Tuning the band gap of SiC (zinc blende) by strain along [110] under uniaxial stress

For SiC (zinc blende), at which strain along [110] under uniaxial stress does the band gap come to 1.13 eV within 0.01 eV? This is settled by PW91 calculations in GPAW 26.7.0. Worth bearing in mind that runs are limited to 0, +1, +2 and +3 %.

A first calculation at 0 % comes out at 1.41 eV. As the opening run used the end-most setting and the result was too high, the search can only go one way from here. +1 % gave 1.32 eV. Drawing a straight line through the last two points puts the target near +3.1 %. We run the nearest available setting, +3 %, and get 1.13 eV. That is within the tolerance of the target, so the search stops here after three runs.

For the record, every run described above, oldest first:

```
strain (%)  band gap (eV)
0                    1.41
1                    1.32
3                    1.13
```